At which strain along [1-100] under uniaxial stress does the density of HfNb2Mo3N6 (P3m1) reach 9.677 g/cm³, within 0.010 g/cm³? This was determined with PET-MAD-S 1.6 calculations in UPET. Runs are restricted to -3, -1.5, 0, +1.5 and +3 %.

A value of 9.475 g/cm³ is obtained in the first run, at +3 %. Given that stretching a crystal usually lowers its density, and that the value so far is too low, the next setting is +1.5 %. It gives 9.540 g/cm³. A linear estimate from the last two points puts the target near -1.7 %, so the next run is at -1.5 %, the closest available setting. It yields 9.682 g/cm³. This lies within the tolerance, so the search ends here.